For Al3Sb2As (Imm2), the biaxial strain in the (001) plane is sought that yields a volume per atom of 26.75 Å³, with a tolerance of 0.03 Å³. Answers are obtained from LDA calculations carried out with VASP. The set of settings at which runs were possible comprises 0, +0.8, +1.6 and +2.4 % and no others.

At +2.4 %, the first result is 27.11 Å³. The current value is too high. As stretching a crystal usually gives it more volume, the appropriate next setting is +1.6 %, for which the calculation returned 26.93 Å³. The straight line through the preceding two runs meets the target at roughly +0.80 %. At the nearest available setting, +0.8 %, the result is 26.74 Å³. This falls within the tolerance, and the search is accordingly concluded.